### Selection among crystals that contain yttrium by effective electron mass

Which of 12 crystals that contain yttrium has an effective electron mass of 0.280 mₑ, within 0.040 mₑ? The effective electron mass is calculated with PBEsol in GPAW 26.7.0, one candidate at a time. The structures used here come from an earlier relaxation with PBE.

The table below gives the band gap of every candidate, taken from earlier calculations.

```
candidate   structure  band gap (eV)
YAlGa2N4           Pm            1.6
YAl4N5           I4/m            2.4
YGa2N3           P3m1            1.4
Y2GaN3           P3m1            0.5
LuYO3             R32            4.2
LaYAl2O6          R32            4.5
BaCaYTaO6       F-43m            3.3
LuYV2O8           I-4            2.5
Li4Y3GaSe8        R3m            0.6
LaYAl2O6        P-3m1            3.3
YSc2GaN4         P4mm            0.3
Cs2YAgCl6       Fm-3m            3.5
```

Among crystals that contain yttrium, earlier results show a common trend: the larger the band gap, the larger the effective electron mass, in most cases. This trend directs the search. We start with LaYAl2O6 (R32), which gives 1.288 mₑ. The value is too high. Moving to a smaller band gap, we calculate YAl4N5, whose band gap is 2.4 eV, and obtain 0.396 mₑ. The last value is too high. Choosing a smaller band gap leads to YAlGa2N4, with a band gap of 1.6 eV, which gives 0.214 mₑ. Taken together, the results so far and the rule that guided the search place the wanted crystal at a band gap between 1.6 eV and 2.4 eV. None of the untried candidates falls in that range, so the search ends without a match. The closest result was that of YAlGa2N4, at 0.214 mₑ.